For Al5AsP4 (Imm2), the strain along [100] under uniaxial stress is sought at which the minimum direct gap equals 1.90 eV within 0.01 eV. The search uses HSE06@PBE as implemented in GPAW. Prior to these calculations, all structures had been relaxed using PBEsol. The set of permitted settings is limited to -3, -2, -1 and 0 %, and any run must use one of these.

Run one is made at 0 % and gives 2.12 eV. Next is -2 %, which gives 1.99 eV. It was chosen because the first run, at an extreme of the range, gave a value above the target, so only one side of the range was left to search. On a linear estimate from the two most recent runs, the target lies near -3.4 %. A run at -3 %, the nearest available setting, gives 1.90 eV. This is within tolerance of the target, so the search ends here.